At what biaxial strain in the (001) plane does the strain normal to the plane of LuAlGa2O6 (Cm) come to 2.005 %, within 0.200 %? Calculations with PBE+D3(BJ) in SIESTA provide the answer. Only a fixed set of settings could be run, namely -3, -1.5, +1.5 and +3 %.

My first calculation was made at +3 % and gave -1.545 %. The last result was too low, and because a crystal that is stretched in a plane usually gets thinner across it, the following run used +1.5 %. It returned -0.778 %.

According to a linear estimate, the target lies at about -3.9 %. The run at -3 %, as close to this as the settings allow, gave 1.870 %. With this value inside the tolerance, I ended the search, having made three runs.

I list the runs here in the order in which they were performed.

```json
[
  {"strain (%)": 3, "normal strain (%)": -1.545},
  {"strain (%)": 1.5, "normal strain (%)": -0.778},
  {"strain (%)": -3, "normal strain (%)": 1.870}
]
```